## Matching a required effective electron mass within a set of crystals of space group Ima2

Calculations with PBEsol in GPAW are used to find which of 8 crystals of space group Ima2 has an effective electron mass of 0.109 mₑ, within 0.020 mₑ. They are made for one candidate at a time. Previous calculations provide the band gap for all candidates. They are shown in the table that follows.

```
candidate,band gap (eV)
MgZrN2,0.35
Na3AlSeC,0.52
Al2SbAs,0.46
TiSiO4,3.74
SnSiO4,2.50
SiO2,5.73
Al3InSbAs3,0.61
TlHClF,2.64
```

For crystals of space group Ima2, previous results indicate that the band gap and the effective electron mass tend to rise together, those with a larger band gap mostly having a larger effective electron mass. We use this to pick candidates.

For SnSiO4, the first candidate, the calculation gives an effective electron mass of 0.735 mₑ.

This is too high, so the next candidate should have a smaller band gap: Na3AlSeC, with a band gap of 0.52 eV. It gives 0.169 mₑ.

Since the value is too high, the next candidate is Al2SbAs, with a smaller band gap of 0.46 eV. Its result is 0.119 mₑ.

Since the result is within the tolerance, the search has found its crystal.